Strain along [010] under uniaxial stress as a control parameter for the volume per atom of Ni7PtSi8 (Cm)

For Ni7PtSi8 (Cm), the strain along [010] under uniaxial stress required to bring the volume per atom to 12.680 Å³, within 0.005 Å³, was established by a series of PBE calculations with VASP 6.6.1. No runs are possible at settings other than -3, -1.5, 0, +1.5 and +3 %.

The search was started at 0 %, where 12.642 Å³ was found.

The value obtained so far was too low. Since stretching a crystal usually gives it more volume, the search moved to +1.5 %, which gave 12.682 Å³.

This is within the tolerance, and the search was therefore ended.